# Tuning the lattice parameter b of TiNiPt2Si4 (Pm) by share of Si replaced by Al

For TiNiPt2Si4 (Pm), the lattice parameter b should reach 3.5090 Å, give or take 0.0030 Å. The setting varied is the share of Si replaced by Al, and each run uses PBE in VASP. Runs are available only at the following settings: 0, 6.25, 12.5 and 25 %.

The first calculation is done at 6.25 % and comes out at 3.5385 Å. The value is above the target, and a single run cannot tell the direction. A second run at 0 % gives 3.5072 Å. The result lies within the tolerance, and the search is finished.